# Finding the strain along [100] under uniaxial stress at which GaAlP2 (P-4m2) reaches a target volume per atom

The exercise asked at which strain along [100] under uniaxial stress the volume per atom of GaAlP2 (P-4m2) reached 20.991 Å³, within 0.009 Å³. Calculations with SevenNet-0 in SevenNet 0.13.0 were used to answer it. Calculations were limited to the settings -0.8, 0, +0.8 and +1.6 %.

The first run, at +0.8 %, gave 20.943 Å³. The result so far was too low. Since stretching a crystal usually gives it more volume, the next run used +1.6 %, which gave 20.997 Å³. This fell within the tolerance, so the search was complete after two runs.